To establish the strain along [11-20] under uniaxial stress at which the minimum direct gap of CuCSN (R3m) equaled 2.500 eV to within 0.004 eV, a series of optPBE-vdW calculations was run in VASP. Only the settings -1, 0, +1 and +2 % were available for the calculations.

A first calculation was performed at 0 % and yielded 2.533 eV. As the value lay above the target and its dependence on the setting was not yet known, a second point at +1 % was calculated. It gave 2.501 eV. This met the target of 2.500 eV within the tolerance, completing the search after two runs.